Finding the biaxial strain in the (001) plane at which ZrTi2Pb3O9 (P4mm) reaches a target volume per atom

At which biaxial strain in the (001) plane does the volume per atom of ZrTi2Pb3O9 (P4mm) reach 14.60 Å³, within 0.02 Å³? This section answers the question with SevenNet-l3i5 calculations in SevenNet. Calculations are available only at -0.75, 0, +0.75 and +1.5 %.

The first run, at 0 %, gives 14.50 Å³. The result lies below the target. To find out which way to move, a second run is made at +1.5 %, giving 14.18 Å³.

From a linear estimate through the last two points, the target lies at about -0.47 %. The next run therefore uses -0.75 % and gives 14.59 Å³. The result is close enough to 14.60 Å³ to lie within the tolerance, so the search stops here.

For reference, the runs described above are listed below in the sequence in which they were made.

| strain (%) | volume per atom (Å³) |
|---|---|
| 0 | 14.50 |
| 1.5 | 14.18 |
| -0.75 | 14.59 |